We look for a mean nearest-neighbour distance of 2.485 Å, within 0.030 Å, among 9 crystals that contain oxygen. Each candidate is calculated in turn with PET-OMAD-S+D3(BJ) in UPET. The mean atomic mass of each candidate is already known and is listed below.

```
candidate          structure  mean atomic mass (u)
AgNO2                   Imm2                 38.47
TiWO5                   I4mm                 44.53
La2SO2                 P-3m1                 68.38
SrHfO3      cubic perovskite                 62.82
Ba2CaMoO6               I4/m                 50.67
SbO2                    C2/c                 51.25
SiO2                I4_1/amd                 20.03
Mg2Al3InO8                Cm                 26.60
BaZrB2O6                 R-3                 34.62
```

Among crystals that contain oxygen, a higher mean atomic mass has mostly gone with a larger mean nearest-neighbour distance in earlier results. The search uses this to pick candidates. The first candidate is AgNO2, with a mean nearest-neighbour distance of 1.482 Å. Below the target. Next is SrHfO3, with a mean atomic mass of 62.82 u, which is higher. The calculation gives 2.206 Å. Too low, so a higher mean atomic mass is wanted next. La2SO2, with 68.38 u, gives 2.490 Å. The result is within the tolerance. This is the crystal we were searching for.